### Tuning the mean nearest-neighbour distance of Si4GeC (P3m1) by biaxial strain in the (0001) plane

This entry tracks a search for the biaxial strain in the (0001) plane that brings the mean nearest-neighbour distance of Si4GeC (P3m1) to 2.1422 Å, within 0.0020 Å, using PBEsol calculations in GPAW. Bear in mind that we can only look at -2, -1, 0, +1 and +2 %, since those are the settings for which runs can be done here.

A first calculation at -1 % yields 2.1275 Å. The value so far is too low. Since stretching a crystal usually moves its atoms apart, the next setting to try is 0 %, which gives 2.1350 Å. A straight-line estimate through the last two runs lands at about +1.0 %. Since +1 % is the nearest available setting, that was run next, giving 2.1435 Å. That meets the target within the tolerance, which ends the search after three runs.

All runs mentioned so far are collected in the following table, in the order they were carried out.

| strain (%) | mean nearest-neighbour distance (Å) |
|---|---|
| -1 | 2.1275 |
| 0 | 2.1350 |
| 1 | 2.1435 |